Which of 12 crystals that contain carbon has a bulk modulus of 357.4 GPa, within 8.0 GPa? Candidates are calculated one at a time with PET-OMat-S using UPET. Each candidate has a known formation energy from previous calculations. The table shows these values.

```
candidate    structure  formation energy (eV/atom)
Nb2W2C3         I4/mmm                      -0.199
SiGe6C3             Cm                       0.423
Cr3FeC4           Pmmm                       0.220
ZrTa2W3C6           Cm                      -0.274
Si8Ge3C5            Cm                       0.211
Ta3Nb3P5C          R32                      -0.413
Ta2W4CN5          P3m1                      -0.425
Ti4Sn2CN         P-3m1                      -0.943
HfCr4C5           R-3m                      -0.030
Sn6C5             C2/m                       1.173
Mn3In2Re3C2      P-4m2                       0.176
Si3Sn2C3            Cm                       0.486
```

Candidates are chosen with one trend in mind. In earlier results for crystals that contain carbon, those with a higher formation energy mostly show a lower bulk modulus.

1. Candidate one is Cr3FeC4. Its calculated bulk modulus is 282.7 GPa.
2. The value falls short of the target. The search moves to a lower formation energy. Nb2W2C3 has -0.199 eV/atom and gives 285.5 GPa.
3. This is too low. So a crystal with a lower formation energy is next: Ta2W4CN5, with -0.425 eV/atom. It gives 353.6 GPa.

This crystal meets the target. No further candidates were checked.